There are 11 crystals that contain arsenic to choose from, and the aim is a band gap of 2.48 eV, within 0.10 eV. Each candidate's band gap is computed separately at the HSEsol level in VASP 6.6.1. Structural relaxation had been carried out in advance with r2SCAN. Each candidate's mean atomic mass is known from the outset and appears in the table that follows.

```
candidate           mean atomic mass (u)
IrAs2 (P2_1/c)                    114.02
La2AsN (Fd-3m)                     91.69
AlGa2As2P (P3m1)                   57.87
LuCdCuAs2 (P3m1)                  100.15
Al6AsP5 (Cm)                       32.64
MgCdGe2As4 (I-4)                   72.71
SiSbAsO7 (P6_3)                    33.68
GaIn5As5P (P3m1)                   87.45
In3As2N (I-4m2)                    84.72
Ga2InSb2As (I-4m2)                 95.45
Ga5As3P2 (Imm2)                    63.53
```

Which candidate to try is decided with reference to crystals that contain arsenic, for which earlier work shows that a higher mean atomic mass is mostly accompanied by a smaller band gap. We begin with SiSbAsO7, which gives 4.14 eV. As the result exceeds the target, the next candidate should have a higher mean atomic mass. MgCdGe2As4, with 72.71 u, yields 0.98 eV. A straight line through the last two results puts the target at a mean atomic mass of about 54.18 u. Of the remaining candidates, AlGa2As2P comes nearest (57.87 u), and it gives 1.86 eV. Taken together, the results so far and the rule that guided the search require the sought crystal to have a mean atomic mass between 33.68 u and 57.87 u, yet none of the candidates still untried falls within that interval. The closest result, 1.86 eV, was that of AlGa2As2P.